Finding a target Debye temperature among crystals that contain boron

Which of 13 crystals that contain boron has a Debye temperature of 474.8 K, within 30.0 K? I calculate the Debye temperature with MACE-MPA-0+D3(BJ) in MACE, one candidate at a time.

From earlier calculations I already know the mean nearest-neighbour distance of every candidate:

```
candidate     structure  mean nearest-neighbour distance (Å)
Al2GaB2As5         Imm2                                 2.28
Sr4MgZnB4O12       C2/m                                 1.67
In2BP3             Imm2                                 2.17
LaGaB2O6             R3                                 1.55
GaB3N4            P-43m                                 1.64
GaBP2              P3m1                                 2.06
TaNbB2O8          I-4m2                                 1.57
Al3BP2N2          P-4m2                                 1.95
AlBN2              P3m1                                 1.63
GaCu2BS4            I-4                                 2.06
Al2B3PN4           Imm2                                 1.73
B6As5N             P31m                                 1.88
B2S3             P3_121                                 1.81
```

I choose the candidates using a trend from earlier results: among crystals that contain boron, the Debye temperature is mostly lower where the mean nearest-neighbour distance is larger. The first candidate is AlBN2, and its Debye temperature comes out as 1034.5 K. Since the value is too high, I move to GaBP2, whose mean nearest-neighbour distance is larger at 2.06 Å. The result is 472.6 K. This is the crystal I was after, which ends the search.